At which biaxial strain in the (110) plane does the volume per atom of MnFeNi9Pt (P4mm) reach 11.489 Å³, within 0.020 Å³? We answer this with MACE-MPA-0 calculations in MACE. Only the settings -2.4, -1.6, -0.8 and 0 % are available for runs.

The first run, at 0 %, gives 11.616 Å³. The value so far is too high. Since stretching a crystal usually gives it more volume, the next run uses -1.6 %. It gives 11.388 Å³. A straight line through the last two runs reaches the target at about -0.89 %. The nearest available setting is -0.8 %, which gives 11.499 Å³. This meets the target of 11.489 Å³ within the tolerance, and the search stops.